### The minimum optical phonon frequency of Si3Sn (P-3m1) as a function of biaxial strain in the (10-10) plane

For Si3Sn (P-3m1), we need the biaxial strain in the (10-10) plane at which its minimum optical phonon frequency comes to 24 cm⁻¹ within 1 cm⁻¹. We find it with GFN1-xTB runs in tblite. Any run has to use one of -1.5, -1, -0.5 and 0 %.

Starting at 0 %, the calculation yields 35 cm⁻¹. Since the opening run used a limiting setting and its value was too high, only one side is left to try. Running −0.5 % next gives 32 cm⁻¹. Drawing a straight line through the last two points puts the target near −1.83 %. We run the closest available setting, −1.5 %, and get 24 cm⁻¹. Since this falls within the tolerance, no further run is needed.

The following table gives each run in turn, from first to last.

| strain (%) | min. optical phonon at Γ (cm⁻¹) |
|---|---|
| 0 | 35 |
| −0.5 | 32 |
| −1.5 | 24 |